Finding the share of Al replaced by Ga that gives TiAl3O6 (R3) a target volume per atom

For TiAl3O6 (R3), find the share of Al replaced by Ga that gives a volume per atom of 9.1 Å³, to within 0.1 Å³. You compute each setting with PBEsol in VASP. For this task, you pick your runs from 0, 33.3, 66.7 and 100 % and from nothing else.

Run one uses 33.3 % and returns 9.4 Å³. The value is above the target. A single run gives no direction, so you try 66.7 % next and get 9.7 Å³. The value moved away from the target. You switch to 0 % on the other side and get 9.1 Å³. That meets the target within the tolerance. The search ends here, after three runs.